This section searches 12 crystals of two elements for one with an elastic constant C11 of 90.15 GPa. A deviation of 4.00 GPa is allowed. Each candidate is calculated separately with PBE+D3(BJ) in the unnamed code. The table below lists the volume per atom of each candidate. These values come from earlier calculations.

| candidate | structure | volume per atom (Å³) |
|---|---|---|
| VSe2 | CdI2 type | 18.77 |
| PtSe2 | CdI2 type | 19.77 |
| NiO2 | R-3m | 10.96 |
| TaS2 | CdI2 type | 18.55 |
| VS2 | CdI2 type | 15.98 |
| GeSe2 | CdI2 type | 22.22 |
| ZrS2 | CdI2 type | 21.81 |
| GaSe | P6_3/mmc | 24.55 |
| PtTe2 | CdI2 type | 24.14 |
| PtSn2 | P-3m1 | 22.62 |
| NbTe2 | CdI2 type | 25.10 |
| PtPb2 | P-3m1 | 25.80 |

Among crystals of two elements, a larger volume per atom mostly goes with a lower elastic constant C11. This is known from earlier results. It helps us choose the next candidate.

For the first run, I chose PtSe2. Its calculated elastic constant C11 is 190.95 GPa. The last result is above the target. So I looked for a larger volume per atom. PtPb2 has a volume per atom of 25.80 Å³ and gives 63.69 GPa. I drew a straight line through the last two results. It meets the target at a volume per atom of roughly 24.55 Å³. GaSe is nearest to this, with 24.55 Å³, and gives 92.43 GPa. The result lies within the tolerance. This crystal is the answer, found after three runs.